Target density: 3.19 g/cm³, within 0.20 g/cm³. Candidates: 11 crystals of two elements. Calculated one by one, r2SCAN+D4, the unnamed code. Candidates and their mean atomic mass, known in advance:

```
candidate     structure  mean atomic mass (u)
PbSe          rock salt                143.09
ZrCl4              P2/c                 46.60
Be2C       antifluorite                 10.01
SiC         zinc blende                 20.05
TiAl3            I4/mmm                 32.20
Cu3N          ReO3 type                 51.16
KF            rock salt                 29.05
ZrC           rock salt                 51.62
PbS           rock salt                119.63
TcN2           fluorite                 41.67
AlN           rock salt                 20.49
```

For crystals of two elements, a higher mean atomic mass mostly goes with a higher density. That is from earlier results. We use it to pick the next candidate.

1. Began with PbSe, which gives 8.16 g/cm³.
2. Too high. Next comes Cu3N, whose mean atomic mass is lower at 51.16 u. Its result is 6.32 g/cm³.
3. Over target, so lower mean atomic mass next. Candidate Be2C, mean atomic mass 10.01 u. Result: 2.49 g/cm³.
4. Linear estimate: mean atomic mass near 17.53 u. Nearest remaining candidate is SiC, at 20.05 u. Got 3.24 g/cm³.

This crystal is the one we wanted. Search done after four runs.